**Finding a target electron affinity among films with (110) faces**

The goal is to find, among 9 films with (110) faces, one with an electron affinity of 3.38 eV ± 0.08 eV. Each candidate is calculated with LAK in VASP. Structure relaxation was done earlier, with PBE.

For each candidate, the band gap is already known from previous calculations:

| candidate | crystal structure | film | band gap (eV) |
|---|---|---|---|
| InAgSe2(110) | I-42d | 10.9 Å | 1.397 |
| KNaCl2(110) | – | 8 Å, K at the surface | 5.132 |
| MgO(110) | rock salt | 13.5 Å | 2.516 |
| CdSe(110) | zinc blende | 8.8 Å | 1.887 |
| PbSe(110) | rock salt | 13.1 Å | 1.396 |
| SnS(110) | Pnma | 7.6 Å | 1.384 |
| Ga3B2N5(110) | – | 8 Å, B at the surface | 1.492 |
| CdTe(110) | zinc blende | 4.7 Å | 2.225 |
| AlAs(110) | zinc blende | 10.1 Å | 1.403 |

Among films with (110) faces, a larger band gap has mostly gone with a smaller electron affinity in earlier results. The search uses this to pick candidates.

Starting with AlAs(110), we obtain an electron affinity of 4.27 eV.

Above the target, so the search turns to a larger band gap. MgO(110), at 2.516 eV, yields 2.44 eV.

A straight line through the two latest results suggests a band gap of about 1.944 eV. The next run is for CdSe(110), at 1.887 eV, and gives 4.21 eV.

The last two results, on a straight line, reach the target at a band gap of about 2.182 eV. We take CdTe(110) (2.225 eV), the nearest remaining, and get 3.35 eV.

This crystal meets the target of 3.38 eV within tolerance, so the search stops.